# Finding the biaxial strain in the (0001) plane that gives AlGa2As3 (P3m1) a set volume per atom

The biaxial strain in the (0001) plane is sought at which the volume per atom of AlGa2As3 (P3m1) comes to 24.1 Å³ (tolerance 0.1 Å³). Method: PBEsol in GPAW. The calculations can be run at -1.5, 0, +1.5 and +3 % and at no other setting.

First, at 0 %, the result is 23.0 Å³. So far the value is too low, and stretching a crystal usually gives it more volume. This points to +3 %, giving 24.1 Å³. This is within the tolerance of the target, so the search ends.